Identifying a candidate with the required electron affinity among films that contain gallium

Using GPAW with PBEsol, the electron affinity is calculated for candidates from 10 films that contain gallium, one at a time, until one reaches 3.5 eV within 0.1 eV.

Earlier calculations give the following values of band gap for the candidates.

```
candidate	crystal structure	film	band gap (eV)
GaAgAsBr(010)	Cc	12.5 Å	0.66
Cs2Ga2Br3Cl3(110)	Fmm2	15.0 Å	0.96
GaSb(110)	zinc blende	8.6 Å	0.52
GaP(11-20)	wurtzite	3.8 Å	1.96
AlGaInSb3(010)	Imm2	4.4 Å	0.91
AlGa3In2As6(10-10)	P31m	12.3 Å	1.01
GaIn3Sb2As2(010)	Cm	4.4 Å	1.23
NaLiGa2Te4(100)	I-4	13.5 Å	1.51
Ga3AsP2(110)	Cmc2_1	3.8 Å	2.09
Ga2Se3(0001)	P6_122	6.4 Å	1.74
```

Previous results show a tendency, within films that contain gallium, for a larger band gap to go with a smaller electron affinity. This informs the order in which candidates are examined. A first calculation, for GaSb(110), returns 4.0 eV. The result lies above the target. The next choice, NaLiGa2Te4(100), has a larger band gap of 1.51 eV and gives 3.8 eV. With the value above the target, a candidate with a larger band gap is needed, and Ga3AsP2(110) (2.09 eV) gives 3.5 eV. With this the search is complete after three runs: this is the crystal required.